In this part we want to find which of 9 crystals of space group R3m has a maximum zone-centre phonon frequency without LO shift of 368.82 cm⁻¹, within 20.00 cm⁻¹. The maximum zone-centre phonon frequency without LO shift is calculated for one candidate at a time with r2SCAN in the unnamed code.

To guide the search, the table shows the known mean atomic mass of each candidate.

```
candidate   mean atomic mass (u)
GaIn3SbP3                   78.6
CdSe                        95.7
In5SbAsP3                   86.4
Al4CdAs4Te                  64.8
CdO                         64.2
Si3C                        24.1
Al2In3N5                    46.8
Cd5Te2Se2S                 100.7
Ga5As3P2                    63.5
```

Earlier results for crystals of space group R3m show that those with a higher mean atomic mass mostly have a lower maximum zone-centre phonon frequency without LO shift. We used this to guide which candidate to try.

We started with Si3C, which gives 726.59 cm⁻¹. The result is too high. Al4CdAs4Te, with a mean atomic mass of 64.8 u, is a candidate with a higher mean atomic mass, and it gives 372.34 cm⁻¹. This matches 368.82 cm⁻¹ within the tolerance, so the search is over.